The question is at which pressure the volume per atom of GaInSb2 (R3m) comes to 29.3 Å³, within 0.1 Å³. The runs use PET-OMAD-S+D3(BJ) in UPET. Only the settings 0, 1, 2 and 4 GPa can be computed.

The first run, at 4 GPa, gives 28.4 Å³.

The value so far is too low. Since pressure lowers the volume per atom, the next setting is 2 GPa. It gives 29.3 Å³. The result is close enough to the target. No further run is needed.